Here the target is a lattice parameter a of 3.421 Å for MgCdNF (P3m1), within 0.004 Å, and the quantity we vary is the pressure. Calculations are done with LDA in CP2K 2026.2. Keep in mind that calculations are available only at 0, 1.5, 3 and 6 GPa, so the answer has to be one of these settings.

At 0 GPa, the first calculation yields 3.491 Å. So far the result is too high. Recall that pressure usually shortens the lattice parameters. Following that, we try 3 GPa next and obtain 3.453 Å.

A straight line through the last two runs reaches the target at about 5.5 GPa. The nearest available setting is 6 GPa, which gives 3.420 Å. The result lies within the tolerance, and we are done.